We want the share of Tl replaced by Cs at which Tl2SnCl6 (Fm-3m) has a lattice parameter c of 10.175 Å. A deviation of up to 0.020 Å is acceptable. The calculations use r2SCAN+rVV10 in the unnamed code. Only the settings 0, 25, 50, 75 and 100 % are open to us.

The starting point is 100 %. There the value is 10.282 Å. The search starts at the edge of the range of settings. That first value is already too high. So every remaining candidate lies on one side. Next comes 75 %. The result is 10.162 Å. The target was 10.175 Å. This result lies within the tolerance, so we stop after two runs. To hit exactly 10.175 Å, interpolation suggests a setting of about 77.7 %.